Target: a minimum direct gap of 0.668 eV ± 0.080 eV. Candidates: 15 crystals that contain bismuth. Method: PBE+D3(BJ), GPAW, one candidate per run.

The volume per atom of each candidate is known from earlier calculations and is listed below.

```
candidate	structure	volume per atom (Å³)
NbBiC2	P6_3mc	18.338
Bi2Sb2Te2Se3S	Pm	28.393
BiAsN2F2	C2/c	15.370
BiSbBr6	C2	34.732
Bi4Te5Se	P2/m	32.818
YBiSe2S	R3m	26.808
NaBiAsBr	R3m	27.716
Bi5SbTe9	Cm	33.170
InBi2SbS6	Cm	23.647
AuBiBr4	Cmmm	32.775
YBiTeO2	I4mm	19.258
CuBiSCl2	Cmcm	21.299
CuBiSbCl	P3m1	29.424
Bi4BrCl3O4	Amm2	19.239
NaBiO2	P4mm	15.184
```

Within crystals that contain bismuth, the volume per atom and the minimum direct gap have so far tended to move in opposite directions, those with a larger volume per atom mostly having a smaller minimum direct gap. This informs the selection.

The search starts with YBiTeO2, which gives 1.565 eV.

Too high. Moving to a larger volume per atom, the search takes NaBiAsBr, whose volume per atom is 27.716 Å³, and obtains 1.027 eV.

The last two results, taken on a straight line, point to a volume per atom of about 33.360 Å³. The next candidate is therefore Bi5SbTe9 (33.170 Å³), giving 0.183 eV.

A straight line through the last two results puts the target at a volume per atom of about 30.036 Å³. Of the remaining candidates, CuBiSbCl (29.424 Å³) comes nearest, and it gives 0.726 eV.

This crystal is therefore the one sought, and no further candidates are examined.